## Finding the biaxial strain in the (010) plane that gives Ni4B3 (Pnma) a chosen strain normal to the plane

The question is: what biaxial strain in the (010) plane brings the strain normal to the plane of Ni4B3 (Pnma) to 0.87 %, to within 0.20 %? The calculations use PET-OMAD-S in UPET. The available settings are -1.6, -0.8, +0.8 and +1.6 %. Values between them cannot be run.

The first setting tried is −1.6 %, which gives 1.89 %. At this point the result is too high. It is known that a crystal that is stretched in a plane usually gets thinner across it. Applying this, the next setting is −0.8 %, and the run gives 0.94 %. This lies within the tolerance around the target, and the search is complete after two runs.